## Exercise: the pressure that gives TaSbO5 (I4mm) a chosen minimum direct gap

At what pressure is the minimum direct gap of TaSbO5 (I4mm) equal to 2.51 eV, within 0.01 eV? We answer with r2SCAN runs in VASP 6.6.1. A separate method, PBE, was used to relax the structures first. The search is restricted to 0, 1.5, 3 and 4.5 GPa, since no other settings can be run.

Run 1, at 0 GPa, gives 2.45 eV. Too low already at the end setting: this leaves only the settings on one side. Trying 1.5 GPa next gives 2.50 eV. Close enough to 2.51 eV, within the tolerance. Done.